### Tuning the volume per atom of Zr3CN2 (P-3m1) through the biaxial strain in the (0001) plane

Our aim is to find the biaxial strain in the (0001) plane at which Zr3CN2 (P-3m1) has a volume per atom of 12.87 Å³, within 0.03 Å³. To this end we carry out a series of SevenNet-0 calculations in SevenNet. We should keep in mind that runs are possible only at -2, -1, 0, +1 and +2 %.

We begin at 0 %, where the calculation yields 12.60 Å³. To correct a value that is too low, we use the fact that stretching a crystal usually gives it more volume. It points to +2 % as the next setting, for which we find 12.88 Å³. Since this is within the tolerance of the target, the search ends at this point.